We sought, among 11 crystals that contain silver, a crystal with a maximum zone-centre phonon frequency without LO shift of 443.7 cm⁻¹ to within 20.0 cm⁻¹. Candidates were calculated one after another with PBE using VASP.

As a starting point, the table below lists the mean nearest-neighbour distance of each candidate as obtained in earlier calculations.

| candidate | structure | mean nearest-neighbour distance (Å) |
|---|---|---|
| In3NiAg | P3m1 | 2.743 |
| Al2CuAgS4 | I-4 | 2.319 |
| Al2CuAg2 | Immm | 2.674 |
| Cs3KAg2As2 | Pm | 3.128 |
| Ni2AgSn | Heusler | 2.681 |
| CuAg3O2 | R-3m | 1.967 |
| AgNO3 | R-3c | 1.518 |
| AgAuSn2 | P-3m1 | 2.857 |
| ZnAg2SnO4 | C2/m | 2.096 |
| Cu3Ag2BrCl4 | R3m | 2.415 |
| CuAgO | half-Heusler | 2.384 |

For crystals that contain silver, earlier results indicate that the maximum zone-centre phonon frequency without LO shift is mostly lower where the mean nearest-neighbour distance is larger. The search made use of this relation.

The first candidate, AgNO3, gives a maximum zone-centre phonon frequency without LO shift of 1277.6 cm⁻¹. To lower the result, we selected a crystal with a larger mean nearest-neighbour distance: Ni2AgSn, at 2.681 Å. Its calculation yields 194.0 cm⁻¹. A straight line through the two most recent results meets the target at a mean nearest-neighbour distance near 2.413 Å. The nearest remaining candidate, Cu3Ag2BrCl4 with 2.415 Å, gives 244.5 cm⁻¹. To raise the result, we selected a crystal with a smaller mean nearest-neighbour distance: ZnAg2SnO4, at 2.096 Å. Its calculation yields 596.2 cm⁻¹. Fitting a straight line to the last two points, the target corresponds to a mean nearest-neighbour distance near 2.234 Å. Al2CuAgS4, at 2.319 Å, is the nearest candidate left and yields 431.2 cm⁻¹. This crystal thus satisfies the target of 443.7 cm⁻¹ within the tolerance and is the one sought.